Screening films that contain chlorine for a chosen ionisation energy

Among 16 films that contain chlorine, we are looking for one with an ionisation energy of 7.55 eV, within 0.10 eV. We compute the ionisation energy for one crystal after another, using PBEsol in Quantum ESPRESSO 7.5.

The table below lists the band gap for each candidate, taken from earlier calculations.

| candidate | crystal structure | film | band gap (eV) |
|---|---|---|---|
| Cs2SnCl6(110) | Fm-3m | 11.0 Å | 2.65 |
| Sr2CN2Cl2(100) | C2/m | 14.3 Å | 3.50 |
| NaLiCl2(110) | – | 7 Å, Na at the surface | 4.56 |
| Ba2Ca3Cl10(001) | – | 10 Å, Ba at the surface | 4.21 |
| Al2Ga2P3Cl3(100) | C2 | 5.1 Å | 1.23 |
| Ca2SbCl(11-20) | P3m1 | 4.6 Å | 1.44 |
| Na2HCl(11-20) | – | 7 Å, Cl at the surface | 3.33 |
| Cd2PCl(11-20) | R3m | 4.3 Å | 2.01 |
| Cs2AgAuCl4(001) | – | 11 Å, Au at the surface | 1.55 |
| ZnCdNCl(11-20) | R3m | 5.2 Å | 0.98 |
| Mg3ClF5(110) | – | 10 Å, Cl at the surface | 2.76 |
| Bi4PClO4(010) | C2/m | 7.7 Å | 1.00 |
| SrCl2(010) | Pnnm | 6.6 Å | 5.15 |
| K4NaCl5(001) | I4/m | 9.2 Å | 4.97 |
| NaCl(110) | rock salt | 9.9 Å | 4.31 |
| Cd2AsCl(11-20) | P3m1 | 6.7 Å | 0.99 |

Among films that contain chlorine, earlier results show that a larger band gap mostly comes with a higher ionisation energy. This guides which candidate we try next. First up is Ca2SbCl(11-20), with an ionisation energy of 4.22 eV. As the result falls short of the target, K4NaCl5(001), with a larger band gap of 4.97 eV, is calculated next and gives 6.26 eV. This is below the target. The next crystal is SrCl2(010), whose band gap of 5.15 eV is larger. It gives 7.54 eV. This is the one, so we stop the search here.